Which share of In replaced by Al gives In4Sb3N (P-43m) a density of 4.7 g/cm³, within 0.1 g/cm³? We address this with rev-vdW-DF2 calculations in CP2K. Calculations are available only at 0, 25, 50, 75 and 100 %.

At 100 %, the first calculation yields 4.3 g/cm³. The opening run, at an extreme setting, returns too low a value. This leaves settings on one side only. With 50 %, the result is 5.1 g/cm³. A linear estimate places the target near 75 %. The closest available setting is 75 %. The run gives 4.7 g/cm³. The search is complete after three runs, as this result lies within the tolerance.

The full sequence of runs is summarized below.

```
share replaced (%),density (g/cm³)
100,4.3
50,5.1
75,4.7
```